At which pressure does the band gap of AlBiO3 (R3m) reach 4.99 eV, within 0.01 eV? We answer this with GLLB-SC calculations in GPAW. Before these calculations, the structures had been relaxed with PBEsol, which is not the method used for the values here. Our choice is restricted to 0, 2.5, 5 and 7.5 GPa, because these are the only settings at which a run can be done.

At 0 GPa, the starting point, the result is 5.08 eV.

With the first run at one end of the range giving too high a value, the search can only continue toward the other end. The next step is 5 GPa, which yields 4.90 eV.

The linear estimate from the two latest results is about 2.5 GPa. The closest setting to that is 2.5 GPa, which gives 4.99 eV.

At 2.5 GPa we get 4.99 eV, which meets the target of 4.99 eV. The search took three runs.